Finding the biaxial strain in the (001) plane that gives BaSr2Sn3O9 (P4/mmm) a chosen band gap

The aim here is to find the biaxial strain in the (001) plane at which the band gap of BaSr2Sn3O9 (P4/mmm) reaches 0.928 eV, to within 0.030 eV. This was done with calculations using PBEsol in SIESTA 5.4.2. In practice, runs were possible at the following settings and no others: -1.6, -0.8, 0, +0.8 and +1.6 %.

The first run, at −1.6 %, gives 1.115 eV.

The first run used the setting at one end of the available range, and the value it gave was too high. This meant that only the settings on one side of it were left to try, so the next run used −0.8 %, which gave 0.976 eV.

This is closer but still short of the target, so I moved further in the same direction to 0 %, which gives 0.841 eV.

None of the available settings met the tolerance. The target, 0.928 eV, lies between the results for −0.8 % and 0 %, two neighbouring settings, and −0.8 % comes closest with 0.976 eV. Drawing a straight line between the two results gives an estimate of about −0.52 % for the target.